The search covers 12 elemental crystals for a bulk modulus of 52 GPa ± 3 GPa. Each candidate is calculated separately with PBEsol in the unnamed plane-wave code. Earlier calculations provide the following volumes per atom for the candidates.

```
candidate,structure,volume per atom (Å³)
Ge,Ia-3,20.87
Re,P6_3/mmc,14.55
Bi,C2/m,32.37
Tl,bcc,28.60
Sc,P6_222,23.70
Pb,P6_3/mmc,29.91
Zr,P6/mmm,22.22
Si,R-3,17.72
Ag,P6_3/mmc,16.67
Ge,R-3,20.50
Ge,P6_3/mmc,22.82
Ca,bcc,40.46
```

In earlier results for elemental crystals, the volume per atom and the bulk modulus mostly move in opposite directions. A candidate with a larger volume per atom is therefore expected to have a lower bulk modulus.

First run: Re, giving 392 GPa.

The result is above target. Next is Ca, with a larger volume per atom of 40.46 Å³, giving 17 GPa.

The result is below target. Next is Bi, with a smaller volume per atom of 32.37 Å³, giving 53 GPa.

The target is met within the tolerance, and this crystal ends the search.